At which biaxial strain in the (001) plane does the maximum zone-centre phonon frequency without LO shift of SiGe (Pmm2) reach 447 cm⁻¹, within 1 cm⁻¹? This is answered with PBE calculations in VASP. Only the following settings can be run: 0, +0.8, +1.6 and +2.4 %.

Run 1 is at 0 %. It gives 458 cm⁻¹.

First run: extreme setting, value too high. Only the settings on one side remain, so +0.8 % comes next. Result: 452 cm⁻¹.

A linear estimate through the two latest runs points to about +1.47 %. Taking the nearest setting, +1.6 %, we obtain 446 cm⁻¹.

This is within the tolerance, so the search stops here.